### Films that contain gallium: search by ionisation energy

Among 10 films that contain gallium, one with an ionisation energy of 5.70 eV (tolerance 0.06 eV) is wanted. Candidates are calculated singly with HSE06@PBE in GPAW. The geometries used here were relaxed with PBE in a separate step.

The table lists the band gap of each candidate, taken from earlier calculations.

| candidate | crystal structure | film | band gap (eV) |
|---|---|---|---|
| AlGaO3(100) | C2/m | 5.2 Å | 3.96 |
| Ga4AsP2N(100) | – | 8 Å, N at the surface | 2.07 |
| GaInN2(11-20) | R3m | 5.1 Å | 1.41 |
| Al4GaAs2P3(100) | Imm2 | 5.9 Å | 1.06 |
| Ga3AlN4(11-20) | P3m1 | 4.8 Å | 2.52 |
| AlGaIn2P4(11-20) | P3m1 | 10.1 Å | 2.17 |
| Ga2CS(11-20) | R3m | 3.5 Å | 2.34 |
| Al5GaN6(10-10) | P31m | 14.1 Å | 4.16 |
| Li3Al2GaO6(10-10) | P31m | 9.3 Å | 3.70 |
| Al5GaAs4P2(010) | Cm | 12.0 Å | 1.73 |

For films that contain gallium, earlier results link a larger band gap to a higher ionisation energy in most cases. This trend guides which candidate is tried next. The first candidate is Ga4AsP2N(100), with an ionisation energy of 5.84 eV. That is too high, so a crystal with a smaller band gap comes next: Al5GaAs4P2(010), with a band gap of 1.73 eV. It gives 5.72 eV. The search therefore ends here, with this crystal as the one sought.